## Pressure required for a given minimum direct gap in Ba2ZnWO6 (Fm-3m)

Calculations (PBEsol, SIESTA) are used to find at which pressure the minimum direct gap of Ba2ZnWO6 (Fm-3m) equals 3.157 eV, to within 0.005 eV. No settings other than 0, 2, 4 and 8 GPa can be run.

Starting at 0 GPa, a value of 3.061 eV is found. 4 GPa was chosen next, because the first run, made at one end of the range, had given a value that was too low and left settings on only one side. It gave 3.111 eV. The linear estimate is about 7.7 GPa. Nearest setting: 8 GPa. Result: 3.159 eV. This meets the target of 3.157 eV within the tolerance. No further runs were made.